Calculations with G0W0@PBEsol in VASP 6.6.1 locate the pressure at which the band gap of GaAlAs2 (R3m) comes to 1.547 eV, accepting a deviation of 0.008 eV. The calculations start from structures relaxed with PBE. We compute this quantity only at 0, 0.5, 1 and 1.5 GPa.

Starting at 0 GPa, we obtain a value of 1.439 eV. Because the first run sits at an extreme setting and its value falls short of the target, every remaining candidate lies on one side. The next run uses 0.5 GPa and yields 1.496 eV.

A straight line through the last two runs reaches the target at about 0.95 GPa. The nearest available setting, 1 GPa, gives 1.550 eV. This run satisfies the tolerance and completes the search.